Locating the wanted minimum optical phonon frequency among crystals of space group I-42d that contain tellurium

The search covers 9 crystals of space group I-42d that contain tellurium and looks for a minimum optical phonon frequency of 50 cm⁻¹ within 1 cm⁻¹. Each candidate is calculated in turn with PBE in VASP 6.6.1. The following table gives the mean atomic mass of every candidate, known in advance.

| candidate | mean atomic mass (u) |
|---|---|
| AgInTe2 | 119 |
| LiGaTe2 | 83 |
| InCuTe2 | 108 |
| AlAgTe2 | 98 |
| AlCuTe2 | 86 |
| GaAgTe2 | 108 |
| MgCdTe2 | 98 |
| LiInTe2 | 94 |
| LiAlTe2 | 72 |

For crystals of space group I-42d that contain tellurium, the minimum optical phonon frequency is mostly lower where the mean atomic mass is higher, according to earlier results. The next candidate is chosen on this basis. The first candidate is GaAgTe2, with a minimum optical phonon frequency of 30 cm⁻¹. Too low. A candidate with a lower mean atomic mass is next, LiGaTe2 (83 u), which gives 48 cm⁻¹. The result lies below the target, so the search moves to a lower mean atomic mass. LiAlTe2, at 72 u, gives 51 cm⁻¹. This crystal is the one sought, and the search ends.